Among 14 crystals that contain silicon, we seek one with a density of 7.56 g/cm³ (within 0.30 g/cm³). Candidates are calculated singly, with PBE in GPAW, until one meets this.

The mean atomic mass is already known for every candidate and is listed in the table below.

| candidate | mean atomic mass (u) |
|---|---|
| TiSiO4 (F-43m) | 23 |
| HfCo2Si2 (I4/mmm) | 71 |
| V2GaAg4Si (R-3m) | 79 |
| SiCO4 (F-43m) | 17 |
| Ca3SiSe (P3m1) | 45 |
| Si6SnC (Pm) | 37 |
| WMoSi4 (Cmmm) | 65 |
| SiSn (rock salt) | 73 |
| Zr4Pt3RuSi4 (Pm) | 97 |
| La2CuSi (P4/mmm) | 92 |
| CoPt2Si6 (Immm) | 69 |
| CuSi2P3 (P3m1) | 35 |
| Si9C (Cm) | 26 |
| Si4Ge5Pb2C (P3m1) | 75 |

Among crystals that contain silicon, a higher mean atomic mass has mostly gone together with a higher density in earlier results, and this is used to choose among the candidates.

1. We start with SiCO4. Its density is 2.11 g/cm³.
2. Since the value falls short of the target, the next candidate should have a higher mean atomic mass. This is CoPt2Si6, at 69 u, which yields 7.52 g/cm³.

The result fits the target, so this is the crystal in question. In all, two runs were made.